This search asks which of 10 crystals of three elements has a static permittivity of 8.3, within 0.2. We calculate the static permittivity with PBEsol in VASP 6.6.1, one candidate at a time.

The following table lists the band gap for each candidate, taken from earlier calculations.

```json
[
  {"candidate": "TiSi2O6 (C2)", "band gap (eV)": 4.268},
  {"candidate": "K3ZnH5 (I4/mcm)", "band gap (eV)": 3.512},
  {"candidate": "Al2InP3 (Imm2)", "band gap (eV)": 1.423},
  {"candidate": "CsRb3F4 (Pm-3m)", "band gap (eV)": 5.156},
  {"candidate": "LaH3O3 (P6_3)", "band gap (eV)": 3.958},
  {"candidate": "Li4GeO4 (Cmcm)", "band gap (eV)": 4.218},
  {"candidate": "RbLuTe2 (R-3m)", "band gap (eV)": 1.161},
  {"candidate": "AlBN2 (Pmn2_1)", "band gap (eV)": 4.004},
  {"candidate": "Al4GaP5 (R3m)", "band gap (eV)": 1.394},
  {"candidate": "La2BrCl5 (Pm)", "band gap (eV)": 3.785}
]
```

In earlier results, crystals of three elements whose band gap is larger mostly show a static permittivity that is lower. The choice of candidates relies on this.

The first candidate is TiSi2O6, with a static permittivity of 5.6. The result falls short of the target. We pick K3ZnH5, with a smaller band gap of 3.512 eV, and obtain 8.4. This is the crystal the search looks for, so the search stops.